At which biaxial strain in the (001) plane does the minimum direct gap of AlN (rock salt) come to 7.030 eV, within 0.010 eV? The question was answered with mBEEF calculations carried out in VASP. Runs are available at -3.6, -2.4, -1.2 and 0 % and at no other settings, which means the setting in question can only be one of these.

At −2.4 %, the first value obtained is 6.960 eV. Since the value is too low and one run cannot indicate the direction, a second calculation is carried out at 0 %, with a result of 6.749 eV. From a straight line through the last two runs, the target should be reached at about −3.2 %. The next run is therefore made at −3.6 %, the nearest setting available, and gives 7.029 eV. This lies within the tolerance, so the search ends here after three runs.

Taken together, the runs described above are summarized below in the order of their execution.

| strain (%) | minimum direct gap (eV) |
|---|---|
| −2.4 | 6.960 |
| 0 | 6.749 |
| −3.6 | 7.029 |